Using PBE+D3(BJ) in CP2K, the elastic constant C11 was calculated for one candidate at a time, to find which of 11 crystals that contain nitrogen reaches 97 GPa, within 10 GPa.

Below, each candidate is listed with its formation energy as found in earlier calculations.

```
candidate	formation energy (eV/atom)
ZnSiN2 (R3m)	-0.59
GaAlN2 (P-4m2)	-1.01
ZnSnN2 (R3m)	0.10
Ga4SbPN2 (I-42m)	-0.04
GaIn2N3 (I-4m2)	-0.11
B2PN (P-4m2)	-0.39
InTlSbN (P3m1)	0.24
AlBSbN (R3m)	-0.20
InN (wurtzite)	0.00
In2PN (P-4m2)	0.04
AlN (wurtzite)	-1.55
```

Within crystals that contain nitrogen, the formation energy and the elastic constant C11 have mostly moved in opposite directions in earlier results: a higher formation energy, a lower elastic constant C11. That helps decide where to look.

The first candidate is ZnSiN2, whose elastic constant C11 comes out at 323 GPa. That is too high, so a crystal with a higher formation energy comes next: InTlSbN, with a formation energy of 0.24 eV/atom. It gives 94 GPa. So this is the crystal we were after, and no further candidates need checking.